Finding the strain along [1-100] under uniaxial stress at which WMoTeSe3 (P3m1) reaches a chosen density

The aim here is to find the strain along [1-100] under uniaxial stress at which the density of WMoTeSe3 (P3m1) reaches 8.57 g/cm³, within 0.01 g/cm³. This is done with calculations using PBE+D3(BJ) in VASP. No settings other than -4.5, -3, -1.5 and 0 % can be used in the calculations.

The value at −4.5 %, the first setting tried, is 8.82 g/cm³. The current result is too high. From physics it is known that stretching a crystal usually lowers its density. Following this, the next run used −3 % and gave 8.73 g/cm³. A straight line through the last two runs reaches the target at about −0.3 %. The nearest setting available is 0 %, which gives 8.57 g/cm³. With this value inside the tolerance, the search is finished.